To answer at which biaxial strain in the (100) plane the density of WMo7 (P2/m) reaches 11.407 g/cm³ within 0.020 g/cm³, runs with EAM in LAMMPS are carried out. Only the settings -0.8, 0, +0.8 and +1.6 % were available for the runs.

With 0 % as the first setting, the result is 11.318 g/cm³. It is known that stretching a crystal usually lowers its density. With the present value too low, the next run therefore uses -0.8 %, which yields 11.417 g/cm³.

Since this result is close enough to the target of 11.407 g/cm³, the search ends. An interpolation between the runs puts exactly 11.407 g/cm³ at about -0.719 %.